Goal: find the biaxial strain in the (11-20) plane at which the minimum direct gap of BP (wurtzite) reaches 2.43 eV, within 0.02 eV. We run PBE calculations in FLEUR MaX-R8.1. Before these calculations, another method, PBEsol, relaxes the crystal structures. We can run the calculations only at 0, +0.8, +1.6 and +2.4 %.

We start at 0 % and get 2.75 eV. At the extreme setting tried first, the value is too high, so only one direction is open. The next run takes +0.8 % and returns 2.66 eV. Drawing a straight line through the last two points puts the target near +2.84 %. At +2.4 %, the nearest option, we obtain 2.44 eV. The value is close enough to 2.43 eV, so the search closes after three runs.